The question is which biaxial strain in the (001) plane gives La2CuAuSe4 (Pma2) a minimum direct gap of 1.13 eV, to within 0.01 eV. I answered it with PBEsol calculations in VASP. Runs are only available at -3.6, -2.4, -1.2 and 0 %.

I started at 0 % and got 0.96 eV. -2.4 % comes next, because the first run sat at the limit of the settings and fell short, leaving only one side. It gives 1.08 eV. The last two runs, joined by a straight line, put the target near -3.4 %. The closest available, -3.6 %, gives 1.14 eV. This is within the tolerance, and the search is done.